Ti2MoN3 (P-3m1): pressure needed for a chosen volume per atom

The question is at which pressure the volume per atom of Ti2MoN3 (P-3m1) comes to 9.682 Å³, within 0.007 Å³. It is settled by SevenNet-0 calculations run in SevenNet 0.13.0. Calculations are available at 0, 1.5, 3 and 4.5 GPa and at no other settings.

The first run, at 0 GPa, gives 9.781 Å³.

Next run: 1.5 GPa, chosen because the value is too high and pressure lowers the volume per atom. It gives 9.731 Å³.

Drawing a straight line through the last two results puts the target near 3.0 GPa. Next run at 3 GPa, the nearest available, gives 9.683 Å³.

With 9.683 Å³ at 3 GPa, the search ends after three runs.

The runs, in the sequence they were carried out:

| pressure (GPa) | volume per atom (Å³) |
|---|---|
| 0 | 9.781 |
| 1.5 | 9.731 |
| 3 | 9.683 |